**Searching crystals that contain indium for a given mean nearest-neighbour distance**

The search covers 14 crystals that contain indium. For each candidate, VASP calculates the mean nearest-neighbour distance with r2SCAN. The target is 2.649 Å, with a tolerance of 0.030 Å.

Each candidate's mean atomic mass is available before the search starts. The values are as follows.

```
candidate                  mean atomic mass (u)
GaIn4BSb6 (Cm)                           105.86
GaInCuAgSe4 (I-4)                         83.98
ScInP2 (P4/mmm)                           55.43
BaInH3 (cubic perovskite)                 51.03
InCu2AgAu2 (I4mm)                        123.95
AlInAsP (Cm)                              61.92
InF (CsCl type)                           66.91
InCu (WC type)                            89.18
In2SbAs (R3m)                            106.58
ScAl2InO6 (R3)                            30.97
AlInAs2 (P-3m1)                           72.91
In4SbP2N (R3m)                            82.12
InAgSe2 (P3m1)                            95.16
Y2AlInN4 (P-4m2)                          46.96
```

Among crystals that contain indium, a higher mean atomic mass mostly goes with a larger mean nearest-neighbour distance. The search uses this to choose the next candidate.

ScAl2InO6 is calculated first. It gives 1.922 Å. The value is too low. In2SbAs is calculated next, because its mean atomic mass of 106.58 u is higher. The result is 2.697 Å. Fitting a straight line to the last two results gives a mean atomic mass of about 101.90 u. Of the candidates left, GaIn4BSb6 is closest, with 105.86 u. It yields 2.635 Å. Its result matches the target of 2.649 Å within the tolerance. This crystal is the one sought.